## Selecting from films that contain oxygen by ionisation energy

The aim is to find, among 14 films that contain oxygen, a crystal whose ionisation energy is within 0.10 eV of 5.36 eV. Each candidate is calculated in turn with PBE in GPAW 26.7.0.

The table lists the mean nearest-neighbour distance of each candidate from previous calculations.

```
candidate,crystal structure,film,mean nearest-neighbour distance (Å)
SiO2(110),rutile,12.0 Å,1.7473
ZnO(110),rock salt,6.1 Å,2.0203
GeO2(001),P4_32_12,9.1 Å,1.7505
ZrO2(100),P4_2/nmc,7.2 Å,2.0151
PbAs2O6(11-20),P-31m,7.5 Å,1.8703
BiVO4(110),I4_1/amd,10.5 Å,1.8174
Sr2ZrHfO6(001),P2_1/c,11.7 Å,2.1223
TiVO4(010),Cmmm,6.6 Å,1.8512
SiGeO4(001),P2_1/c,7.0 Å,1.7178
MgO(001),rock salt,8.5 Å,2.1174
Ba2LaTaO6(010),C2/m,12.3 Å,2.1738
Sr2ZrTiO6(100),I4/m,5.7 Å,2.0250
KAlMo2O8(10-10),P-3m1,4.9 Å,1.8038
CdSO4(100),Pmn2_1,13.2 Å,1.6221
```

For films that contain oxygen, earlier results indicate that the ionisation energy is mostly lower where the mean nearest-neighbour distance is larger. This guides the choice.

For the first candidate, KAlMo2O8(10-10), the ionisation energy is 6.30 eV. The value exceeds the target, so ZrO2(100), with a larger mean nearest-neighbour distance of 2.0151 Å, comes next and gives 6.01 eV. A larger mean nearest-neighbour distance should lower the result, so MgO(001) (2.1174 Å) is calculated next, giving 5.24 eV. This is too low, so a crystal with a smaller mean nearest-neighbour distance follows: Sr2ZrTiO6(100) (2.0250 Å), which gives 5.39 eV. This result is within tolerance of the target, so this is the crystal sought.